### Tuning the band gap of Al3B5N8 (Pmm2): a search over pressure

Runs with PBE in GPAW 26.7.0 are used to determine the pressure at which Al3B5N8 (Pmm2) has a band gap of 2.38 eV, within 0.03 eV. The crystal structures were relaxed beforehand with rev-vdW-DF2. Calculations are available only at 0, 2, 4 and 8 GPa.

The first run, at 0 GPa, gives 2.75 eV. A value above the target from the first run, taken at an end of the range, leaves only one direction open. Next in that direction is 4 GPa, with a result of 2.39 eV. The result is within the tolerance, and no further runs are needed.